# A target electron affinity among single layers that contain sulfur

Which of 9 single layers that contain sulfur has an electron affinity of 4.64 eV, within 0.05 eV? The electron affinity is calculated with PBE+D3(BJ) in GPAW, one candidate at a time. The following values of band gap for the candidates come from earlier calculations.

| candidate | band gap (eV) |
|---|---|
| W3MoS8 | 1.82 |
| Pt2SnS6 | 1.99 |
| W2SeS3 | 1.82 |
| Ta2ZnS4 | 0.22 |
| Zr3HfS8 | 1.10 |
| ZrHf2Se4S2 | 0.59 |
| Ga2In2TeS3 | 1.16 |
| W2MoS6 | 1.82 |
| HfPt2S6 | 1.52 |

The choice rests on earlier results for single layers that contain sulfur, in which a larger band gap mostly comes with a smaller electron affinity. W3MoS8 comes first. Its electron affinity is 3.93 eV. The result is too low. Next is Zr3HfS8, whose band gap is smaller at 1.10 eV, and it gives 5.30 eV. By a straight line through the last two results, the target lies at a band gap of roughly 1.45 eV. Next is HfPt2S6 (1.52 eV), with a result of 4.64 eV. This crystal meets the target within the tolerance, which ends the search.